At which share of N replaced by Se does the lattice parameter b of MgSiN2 (Pna2_1) reach 6.700 Å, within 0.010 Å? HSE06 calculations in the unnamed plane-wave code answer this. Runs can be done only at 0, 3.12, 6.25 and 12.5 %.

The run at 6.25 % comes first and returns 6.511 Å.

The value falls short of the target. To find the direction, a second run is made at 0 %. It gives 6.448 Å.

The last step went the wrong way, so the next run is on the other side, at 12.5 %: 6.705 Å.

That meets the target 6.700 Å within the tolerance. Search complete after three runs.